We want the share of S replaced by Se that brings the lattice parameter b of VReS4 (single layer) to 5.4373 Å, with a tolerance of 0.0100 Å. To find it, we run calculations with PBE in VASP at several settings. Only the settings 0, 25, 50, 75 and 100 % are open to us, so we work with these.

At 75 %, the first calculation gives 5.6277 Å. Since the result is too high and one point says nothing about the trend, we also try 100 %. This gives 5.6985 Å.

From the last two results, a straight line suggests about 8 %. So we try 0 %, the nearest available setting. The result is 5.4315 Å. That is within the tolerance of the target, so no further runs are needed.